Task: find the pressure at which the volume per atom of HgCdTe2 (P-4m2) reaches 31.7 Å³, within 0.1 Å³. Calculations use Stillinger-Weber in LAMMPS 22 Jul 2025. The run grid is fixed at 0, 1, 2, 3 and 4 GPa. Points between these settings cannot be run.

Run 1 at 0 GPa gives 33.8 Å³.
It is known that pressure lowers the volume per atom. The value is too high, so 2 GPa is the next setting. It gives 32.4 Å³.
By a straight line through the last two results, the target lies at about 3.0 GPa. Closest setting: 3 GPa. It gives 31.7 Å³.
The target was 31.7 Å³. This result is within the tolerance, so the search stops.